### A search over crystals of space group Cm for a chosen Young's modulus

Which of 11 crystals of space group Cm has a Young's modulus of 61 GPa, give or take 2 GPa? To answer this, we calculate the Young's modulus of one candidate after another, using Stillinger-Weber in LAMMPS.

For every candidate the volume per atom is known from earlier calculations, and the table below summarises these values.

```
candidate,volume per atom (Å³)
CdHg2S3,25.0
ZnCd2Hg3Te3S3,28.3
Zn3Cd2Te3Se2,28.0
Cd6Te2SeS3,28.1
Zn5Te2Se2S,24.5
ZnCd2Hg3Te3Se3,29.8
Zn2CdHgTe4,31.0
Hg3SeS2,26.1
Zn2Cd3Se3S2,24.5
ZnHg5Te3Se3,29.9
ZnCd2HgS4,23.6
```

For crystals of space group Cm, earlier results suggest that a larger volume per atom mostly goes with a lower Young's modulus. This trend helps us decide which candidate to try next. We begin the search with ZnCd2HgS4, obtaining a Young's modulus of 84 GPa. Too high. A crystal with a larger volume per atom should bring us closer, so we try Zn3Cd2Te3Se2 with 28.0 Å³, which gives 67 GPa. A straight line through the last two results puts the target at a volume per atom of about 29.6 Å³. Nearest remaining: ZnCd2Hg3Te3Se3 (29.8 Å³), which gives 54 GPa. From the last two results, a linear estimate gives a volume per atom of roughly 28.8 Å³. Among the candidates left, ZnCd2Hg3Te3S3 is nearest with 28.3 Å³. The result is 61 GPa. That makes this crystal the one sought, and no further candidates need to be checked.